**Setting the density of Ta2WN3 (P-6) through the strain along [0001] under uniaxial stress**

The density of Ta2WN3 (P-6) is to be brought to 14.437 g/cm³, within 0.007 g/cm³. The required strain along [0001] under uniaxial stress is found by runs with PBE, done in VASP. Only the settings -2.25, -1.5, -0.75 and 0 % are available for runs.

A first run at 0 % gives 14.295 g/cm³. The present value is too low. The side to search is set by a known relation: stretching a crystal usually lowers its density. Accordingly -1.5 % is used. It yields 14.391 g/cm³. From a linear estimate, the target is expected near -2.22 %. So -2.25 % is used, as the closest setting. The result is 14.440 g/cm³. The tolerance is met, so no further runs are needed.

The following table shows all runs described so far. Earlier runs are placed first.

| strain (%) | density (g/cm³) |
|---|---|
| 0 | 14.295 |
| -1.5 | 14.391 |
| -2.25 | 14.440 |